Locating a target minimum direct gap among crystals of space group Pmn2_1 that contain sulfur

Among 10 crystals of space group Pmn2_1 that contain sulfur, the search is for one with a minimum direct gap of 3.045 eV within 0.070 eV, using HSE06@PBE calculations in GPAW 26.7.0, one candidate at a time. Before these calculations, all structures were relaxed with r2SCAN.

The table below lists the mean atomic mass, already known, for each candidate.

| candidate | mean atomic mass (u) |
|---|---|
| Li2CdSnS4 | 46.7 |
| In2SeS | 85.2 |
| Cd2SeS | 84.0 |
| Zn2SeS | 60.4 |
| GaCd2AgS4 | 66.3 |
| GaAgHg2S4 | 88.4 |
| CdHgS2 | 94.3 |
| Mg2GaAgS4 | 44.3 |
| Pb2SeS | 131.4 |
| Ag3PS4 | 60.4 |

The choice draws on earlier results for crystals of space group Pmn2_1 that contain sulfur: those with a higher mean atomic mass mostly show a smaller minimum direct gap.

First in line is GaAgHg2S4, whose minimum direct gap is 1.280 eV. With the result too low, Mg2GaAgS4 is chosen for its lower mean atomic mass of 44.3 u. It yields 3.419 eV. Linear estimation from the last two results suggests a mean atomic mass of about 52.0 u. With 46.7 u, Li2CdSnS4 is the nearest candidate left. It yields 2.999 eV. Here the search stops, since this crystal meets the target within the tolerance.